# Which share of S replaced by As gives Cu2WS4 (sheet) the maximum gap near the Fermi level we want?

For Cu2WS4 (sheet), which share of S replaced by As gives a maximum gap near the Fermi level of 1.03 eV, within 0.01 eV? I find out by running r2SCAN calculations in GPAW 26.7.0. For this exercise, runs are possible at 0, 6.25, 12.5 and 25 % only.

At 6.25 %, the first result is 1.10 eV.

The value is above the target. With a single run I cannot tell the direction, so I try 0 % next and get 1.75 eV.

Since the last step went the wrong way, I go to the other side, to 25 %, and obtain 1.03 eV.

That is within the tolerance, which ends the search.